Aim: among 14 crystals that contain aluminium, find one with a volume per atom of 14.97 Å³, within 0.90 Å³. Candidates are calculated one by one with LDA in SIESTA.

The table gives the known mean atomic mass for every candidate.

| candidate | mean atomic mass (u) |
|---|---|
| Al3Ga3WO12 (R3) | 35 |
| NaAlTe2 (I-42d) | 76 |
| Y3Sc3AlN7 (R3m) | 38 |
| Al2GaN3 (P3m1) | 28 |
| Al2CoCu (P4/mmm) | 44 |
| Ti2Al5Ni (P2) | 36 |
| Al2O3 (R3m) | 20 |
| Al2BiSb (P4mm) | 96 |
| AlGaIn3Sb5 (R3m) | 105 |
| AlGa2N3 (I-4m2) | 35 |
| Al2GeTe4 (R-3m) | 91 |
| Ga3AlN4 (C2/m) | 37 |
| AlCu (WC type) | 45 |
| TaCrAl10 (P312) | 42 |

Among crystals that contain aluminium, those whose mean atomic mass is higher have mostly shown a larger volume per atom in earlier results. The search uses this as a guide.

The first candidate, Al2GaN3, gives 10.54 Å³. Since the result falls short of the target, the next candidate is chosen with a higher mean atomic mass. This is TaCrAl10, with a mean atomic mass of 42 u, and its calculation yields 14.78 Å³. The result meets the target of 14.97 Å³, which ends the search with this crystal.